For Ta2Nb3C2N3 (Amm2), we seek the biaxial strain in the (001) plane that yields a volume per atom of 11.239 Å³ to within 0.020 Å³, by means of MACE-MPA-0 calculations in MACE. No settings other than 0, +1.2, +2.4 and +3.6 % were included in the calculations.

At +2.4 %, the first run returns 11.569 Å³. The result to date is too high. It is established that stretching a crystal usually gives it more volume, so the search continues with +1.2 %, for which a value of 11.402 Å³ is obtained. A straight line through the last two runs reaches the target at approximately 0.0 %. The nearest available setting, 0 %, gives 11.238 Å³. Agreement with 11.239 Å³ is thus achieved within the tolerance, concluding the search after three runs.